Using PBE in CP2K, I searched for the pressure at which the volume per atom of TiTa2NbN4 (P2/m) equals 10.39 Å³, within a tolerance of 0.01 Å³. Please keep in mind that the runs are restricted to 0, 1.5, 3 and 6 GPa.

A first run at 0 GPa gave a value of 10.48 Å³. With the result too high, I relied on the fact that pressure lowers the volume per atom. That points towards 1.5 GPa, which gave 10.43 Å³. On a straight line through the two latest runs, the target falls at about 2.7 GPa. The run at 3 GPa, the closest available, gave 10.38 Å³. As this is within the tolerance, no further runs were needed. The search took three runs in total.

All runs referred to so far appear in the table below, in the sequence in which they were performed.

```
pressure (GPa)	volume per atom (Å³)
0	10.48
1.5	10.43
3	10.38
```